This search looks for the pressure that brings the Fermi velocity of AlWMo (Imm2) to 4.96 ×10⁵ m/s, to within 0.01 ×10⁵ m/s, using WC calculations in FLEUR. These calculations start from structures relaxed with another method, PBE. Only the settings 0, 4, 8 and 16 GPa are supported for runs.

A first calculation at 4 GPa gives 4.90 ×10⁵ m/s.

The result lies below the target. To find the direction, a second run at 8 GPa is needed, and it gives 4.96 ×10⁵ m/s.

The target of 4.96 ×10⁵ m/s is met within the tolerance after two runs.